Exercise: setting the longitudinal speed of sound of KBr (rock salt) by changing the share of K replaced by Rb

The goal is to find the share of K replaced by Rb that brings the longitudinal speed of sound of KBr (rock salt) to 2.5 km/s, with a tolerance of 0.1 km/s. Each run is a PET-OMAD-S calculation in UPET. The available runs cover 0, 25, 50, 75 and 100 %, and no other settings.

Our first run is at 75 %. The result is 2.7 km/s. We are above the target. To find out which direction helps, we run at 25 % as well, which gives 2.9 km/s. This step took us further from the target, so we go to the other side, to 100 %, and get 2.5 km/s. The result is within the tolerance, and the search is finished after three runs.